Question: at which strain along [100] under uniaxial stress does ZnBe3SeO3 (Pm) reach a minimum direct gap of 1.371 eV, to within 0.009 eV? The answer comes from HSE06@PBE calculations run in GPAW. For the structures, we relied on a prior relaxation with PBEsol. Keep in mind that results exist only at -1.5, -0.75, 0, +0.75 and +1.5 %.

Starting at 0 %, we get 1.304 eV.

Too low so far. To see which way the value moves, we add a run at +1.5 %, which gives 1.202 eV.

From the last two runs, a linear estimate gives roughly -0.99 %. The next run is at -0.75 %, the nearest available, and gives 1.353 eV.

Still short of the target, though moving the right way. Going on to -1.5 % gives 1.399 eV.

Between the neighbouring settings -1.5 % and -0.75 % the result passes the target of 1.371 eV, but both miss it by more than the tolerance. So no setting fits. The closest one is -0.75 %, with 1.353 eV, and a straight line between the two results crosses the target at about -1.04 %.